Picking one of the crystals of three elements by its mean nearest-neighbour distance

We want to find, among 10 crystals of three elements, one whose mean nearest-neighbour distance is 2.658 Å to within 0.030 Å. Each candidate is calculated in turn with MACE-MPA-0 in MACE 0.3.16.

The mean atomic mass is already known for every candidate and is listed below.

```
candidate         structure  mean atomic mass (u)
TaVO5                  P2/m                 44.56
MnAlCo2             Heusler                 49.95
ScIn2N3                  Cc                 52.77
MgBe4Au3                 R3                 81.41
MgAgF3     cubic perovskite                 37.83
GaAlP2               Pmc2_1                 39.66
VFeN2                 P-4m2                 33.70
Fe3Pd2Re3              Amm2                117.38
MoTe2O9              P4/mmm                 41.26
KSnI3      cubic perovskite                107.70
```

The choice is guided by a pattern seen in earlier results for crystals of three elements: a higher mean atomic mass mostly comes with a larger mean nearest-neighbour distance. Starting with MgAgF3, the mean nearest-neighbour distance is 2.154 Å. Because the result is too low, we choose MgBe4Au3 next, whose mean atomic mass of 81.41 u is higher. Its value is 2.434 Å. From a straight line through the previous two points, the target should correspond to a mean atomic mass near 116.27 u. Fe3Pd2Re3, with 117.38 u, is the closest candidate left and comes out at 2.643 Å. That matches the target of 2.658 Å closely enough, and this crystal is the one the search was after.